## Finding the share of Sn replaced by Ge that gives SiSn (rock salt) a target volume per atom

At which share of Sn replaced by Ge does the volume per atom of SiSn (rock salt) come to 21.65 Å³, within 0.20 Å³? Calculations with PBE in the unnamed code answer the question. A run is possible at 0, 25, 50, 75 and 100 %, and at no setting in between or beyond.

A first run at 75 % returns 19.27 Å³.

Too low, but one run leaves the direction unknown. We therefore run at 50 %, which yields 20.48 Å³.

The last two runs, joined by a straight line, point to about 26 %. The closest available setting, 25 %, gives 21.56 Å³.

That matches the target of 21.65 Å³ within the tolerance, and the search ends after three runs.